For NbSiC2 (P6_3mc), the pressure is sought that gives a density of 5.03 g/cm³ to within 0.02 g/cm³. Each setting is evaluated with PET-OMAD-S in UPET. Calculations are available only at 0, 4, 8, 12 and 16 GPa, so the question can be answered only for these settings.

At 8 GPa, the initial calculation yields 5.12 g/cm³. As the result is too high and pressure raises the density, the search moves to 4 GPa. That run gives 5.03 g/cm³. The result is close enough to the target value of 5.03 g/cm³, so the search ends after two runs.